Among 10 crystals that contain germanium, we seek one with a mean nearest-neighbour distance of 2.336 Å ± 0.020 Å, computing candidates in turn with GFN1-xTB using tblite 0.8.0.

Already known for all candidates is the mean atomic mass, shown below.

| candidate | mean atomic mass (u) |
|---|---|
| Ge4Sn5C (R3m) | 89.6 |
| GeSiC2 (P4/mmm) | 31.2 |
| Si2Ge (I-4m2) | 42.9 |
| Si3Ge2 (R-3m) | 45.9 |
| SiGeSn2 (P3m1) | 84.5 |
| Ge5SnC6 (Cm) | 46.2 |
| Si3Ge2C3 (Cmm2) | 33.2 |
| SiGe8C (Imm2) | 62.1 |
| SiGe3 (Cc) | 61.5 |
| Co2Ni2Si3Ge (P1) | 49.0 |

Earlier results show that crystals that contain germanium with a higher mean atomic mass mostly have a larger mean nearest-neighbour distance. The selection follows this trend.

First, Si3Ge2C3 is calculated: 2.047 Å. Too low. A higher mean atomic mass is needed, so SiGe8C (mean atomic mass 62.1 u) is calculated, giving 2.390 Å. Linear estimation suggests a mean atomic mass of about 57.6 u. Among those left, SiGe3 (61.5 u) is closest, with a result of 2.432 Å. Contrary to the rule of thumb, SiGe3 moved the result away from the target. The mean atomic mass alone does not decide, and the search goes on. Since the value lies above the target, we turn to Co2Ni2Si3Ge, whose mean atomic mass is lower at 49.0 u. It gives 2.337 Å. The search stops here: this is the crystal sought.